At which pressure does the mean nearest-neighbour distance of Cs4Ge3S3 (Fmm2) come to 2.84 Å, within 0.01 Å? This is determined here with r2SCAN calculations carried out in GPAW. The calculations are possible at the settings 0, 0.5, 1 and 1.5 GPa and at no others.

As a starting point, a run at 1.5 GPa yields 2.78 Å. Pressure usually brings the atoms closer together, as is known from physics. With the current value too low, this fixes the side on which the next setting lies, and 0.5 GPa was therefore run. Its result was 2.82 Å. By a linear estimate from the two most recent runs, the target lies at about 0.00 GPa. The calculation at the nearest available setting, 0 GPa, gives 2.84 Å. This is within the tolerance, and the search ends here after three runs.